## Finding the biaxial strain in the (001) plane at which Fe2CoCu (P2/m) reaches a target volume per atom

Problem: for Fe2CoCu (P2/m), which biaxial strain in the (001) plane brings the volume per atom to 11.775 Å³ within 0.030 Å³? Each trial is a PBE calculation in VASP. We may compute the crystal at 0, +1.2, +2.4 and +3.6 % and at no other setting.

Start at 0 %: the result is 11.591 Å³. Because stretching a crystal usually gives it more volume, a result that is too low calls for +2.4 % next. It gives 11.984 Å³. Drawing a straight line through the last two points puts the target near +1.1 %. We run the nearest setting, +1.2 %, and get 11.789 Å³. This matches 11.775 Å³ within the tolerance, which ends the search.

The table below collects each run in turn, from first to last.

| strain (%) | volume per atom (Å³) |
|---|---|
| 0 | 11.591 |
| 2.4 | 11.984 |
| 1.2 | 11.789 |